The task is to find the share of Si replaced by Sb at which LaTi3Si4 (Pm) has a lattice parameter a of 5.233 Å, to within 0.005 Å. I use LDA in VASP for the runs. The available settings are 0, 6.25, 12.5 and 25 %. I cannot run the calculation at any other value.

My first run is at 0 % and gives 5.181 Å. Run one was made at the extreme setting and fell short of the target. With the remaining settings all on one side, 6.25 % came next. Its result was 5.209 Å. The straight line through the last two results crosses the target at about 11.6 %. At the nearest setting, 12.5 %, I get 5.232 Å. The search is complete after three runs, as the result falls within the tolerance.